The aim here is to find the share of Se replaced by Te at which Mo4Se3S5 (Pm) has a formation energy of −0.885 eV/atom, to within 0.010 eV/atom, using PBE+D3(BJ) in GPAW 26.7.0. Runs are only possible at the following settings: 0, 33.3, 66.7 and 100 %.

The search begins at 100 %, with a result of −0.693 eV/atom.

With the first run already at an end of the range and its value too high, there was just one direction left to go. Moving that way to 66.7 % gave −0.766 eV/atom.

A linear estimate from the last two results puts the target near 12 %. We therefore run at 0 %, the closest available setting, and obtain −0.887 eV/atom.

That meets the target: at 0 %, the result is −0.887 eV/atom, after three runs in total.

All runs mentioned above appear in the table below, arranged in the order in which they were performed.

| share replaced (%) | formation energy (eV/atom) |
|---|---|
| 100 | −0.693 |
| 66.7 | −0.766 |
| 0 | −0.887 |